We want the uniaxial stress of WMo2 (Fmmm) to come to 4.748 GPa, give or take 0.600 GPa, by changing the strain along [010] under uniaxial stress. Each run is a calculation with MACE-MPA-0 in MACE. Only the following settings are available for runs: -2, -1, +1 and +2 %.

At +2 %, the starting point, the result is 6.022 GPa.

Because more stretching needs more tensile stress, a result that is too high points toward +1 %. Running at +1 %, we obtain 3.090 GPa. No setting meets the target of 4.748 GPa. Its value lies between the results for the neighbouring settings +1 % and +2 %, but both miss the tolerance. The nearer one is +2 %, which gives 6.022 GPa. Interpolating linearly between them, the target would be reached at about +1.6 %.